At which biaxial strain in the (001) plane does the density of Y4Al4SiGe3 (Amm2) reach 5.010 g/cm³, within 0.010 g/cm³? This section answers the question with LDA calculations in CP2K. Calculations are available only at 0, +1, +2 and +3 %.

The first run, at 0 %, gives 5.154 g/cm³. So far the value is too high. It is known that stretching a crystal usually lowers its density. The next run accordingly used +1 % and obtained 5.084 g/cm³. A straight line through the last two runs reaches the target at about +2.1 %. The nearest available setting is +2 %, which gives 5.015 g/cm³. The result is close enough to 5.010 g/cm³ to lie within the tolerance, so the search stops here.